The aim is to find, among 11 crystals that contain barium, a crystal whose density of states near the Fermi level is 0.235 states/eV per atom to within 0.020 states/eV per atom. Candidates were calculated one after another using PBE in VASP 6.6.1. The following table lists the mean nearest-neighbour distance of each candidate, taken from earlier calculations.

| candidate | mean nearest-neighbour distance (Å) |
|---|---|
| BaLaMn2Sb4 (I4mm) | 3.0105 |
| BaMoO3 (cubic perovskite) | 2.2044 |
| BaSrDyTaO6 (F-43m) | 2.2273 |
| BaAu2 (P6/mmm) | 3.0492 |
| Ba2ZrRuO6 (Fm-3m) | 2.2113 |
| BaAu5 (P6/mmm) | 2.9329 |
| BaRh2B2 (I4/mmm) | 2.3820 |
| BaPd2As2 (I4/mmm) | 2.7706 |
| K2Ba3Sr3 (R3m) | 4.3061 |
| Ba2TiVO6 (P4/mmm) | 2.1482 |
| BaTiAl4Au4 (P4mm) | 2.6853 |

Earlier results for crystals that contain barium show that those with a larger mean nearest-neighbour distance mostly have a higher density of states near the Fermi level. This tendency guides the choice of the next candidate.

Starting with BaAu2, the result is 0.303 states/eV per atom. The next candidate is BaLaMn2Sb4, selected for its smaller mean nearest-neighbour distance of 3.0105 Å, since the previous value was too high. Its result is 0.561 states/eV per atom. Contrary to the rule of thumb, the result for BaLaMn2Sb4 moved away from the target, so the mean nearest-neighbour distance is evidently not the only factor. The search continues. As the result exceeds the target, the search moves to a smaller mean nearest-neighbour distance. The next candidate, BaRh2B2 (2.3820 Å), yields 0.250 states/eV per atom. This is the crystal that was looked for, and the search concludes after three runs.